Sought: the biaxial strain in the (001) plane at which the basal-plane product of resistivity and mean free path of ScAs (rock salt) reaches 32.905 ×10⁻¹⁶ Ω m², within 0.500 ×10⁻¹⁶ Ω m². This is answered by calculations with PBEsol in the unnamed code. Calculations are possible at -2.4, -1.2, +1.2 and +2.4 % and at no other setting.

First, +1.2 % is tried, giving 39.989 ×10⁻¹⁶ Ω m². This is too high. With one run, the direction is not yet known, so a second run is made at +2.4 %, giving 42.383 ×10⁻¹⁶ Ω m². A straight line through the last two runs reaches the target at about −2.4 %. The nearest available setting, −2.4 %, gives 33.238 ×10⁻¹⁶ Ω m². The target of 32.905 ×10⁻¹⁶ Ω m² is met within the tolerance. The search is complete after three runs.